Searching films with (0001) faces for a chosen ionisation energy

The task: find, among 13 films with (0001) faces, a crystal whose ionisation energy is 5.3 eV, within 0.1 eV. Each candidate gets its own PBE calculation in VASP 6.6.1. The next table collects the band gap for each candidate, as found in earlier calculations.

| candidate | crystal structure | film | band gap (eV) |
|---|---|---|---|
| TiNiO3(0001) | R-3 | 9.2 Å | 0.50 |
| Ga2O3(0001) | – | 9 Å, Ga at the surface | 2.61 |
| La2O3(0001) | P-3m1 | 18.5 Å | 3.97 |
| SrCd2P2(0001) | P-3m1 | 7.3 Å | 0.71 |
| Lu2O3(0001) | P-3m1 | 5.8 Å | 3.61 |
| Si(0001) | P6_3/mmc | 12.7 Å, H-capped | 0.75 |
| MgO(0001) | P6_3/mmc | 8.5 Å | 3.31 |
| MgGeO3(0001) | R-3 | 4.6 Å | 3.19 |
| AlGaO3(0001) | – | 9 Å, Ga at the surface | 3.45 |
| In2Rh4S9(0001) | – | 8 Å, In at the surface | 1.01 |
| CaMg2Bi2(0001) | P-3m1 | 7.6 Å | 0.57 |
| LaCl3(0001) | P6_3/m | 8.7 Å | 3.65 |
| Rh2O3(0001) | R-3c | 7.0 Å | 0.30 |

Earlier results for films with (0001) faces show that those with a larger band gap mostly have a higher ionisation energy. We use this to guide the choice.

We begin the search with LaCl3(0001) and obtain 7.2 eV. The value is too high. Next comes In2Rh4S9(0001), whose band gap of 1.01 eV is smaller, and it gives 5.3 eV. So this is the crystal we want. The search takes two runs in total.